Matching a required band gap within a set of crystals that contain antimony

Calculations with HSE03 in VASP 6.6.1 were run one candidate at a time to find which of 15 crystals that contain antimony gives a band gap of 1.441 eV within 0.060 eV. The crystal structures had been relaxed with PBE beforehand.

The mean atomic mass was known for each candidate in advance:

```
candidate	structure	mean atomic mass (u)
B4BiSbAs2	P-42m	65
B4SbAs3	P-43m	49
Al4SbAs2P	Pmm2	51
GaSb	wurtzite	96
Al2In2SbAs2P	Pmm2	73
SrMg2Sb2	P-3m1	76
K3Sb	Fm-3m	60
GaAlSb2	Pmn2_1	85
InAuSb2	P3m1	139
AlBSbAs	R3m	59
Al2SbP	P3m1	52
InAlSb2	P3m1	96
BiSb	P2_1/m	165
In2SbP	P3m1	96
In3SbAs2	I-4m2	103
```

The choice was guided by earlier results for crystals that contain antimony, among which a higher mean atomic mass mostly went with a smaller band gap.

Al2SbP was calculated first. Its band gap came out at 0.687 eV. Since the value fell short of the target, B4SbAs3 was chosen for its lower mean atomic mass of 49 u. The result was 1.497 eV. The result met the target of 1.441 eV within the tolerance, so this was the crystal being sought.